Goal: the shear strain between [100] and [010] at which the mean nearest-neighbour distance of TiMo7 (P2/m) reaches 2.6911 Å, within 0.0020 Å. Calculations with AM05 in SIESTA 5.4.2 answer this. At present, runs can be done only at 0, +1.8, +3.6 and +5.4 %.

Starting at 0 % gives 2.6992 Å. Result of the first run: too high, at the end of the range of settings. The search therefore continues on the one remaining side, with +3.6 %, which gives 2.6793 Å. A linear estimate from the last two runs puts the target near +1.5 %. We run at +1.8 %, the closest available setting, and get 2.6917 Å. The result meets the target of 2.6911 Å within tolerance, and the search is complete.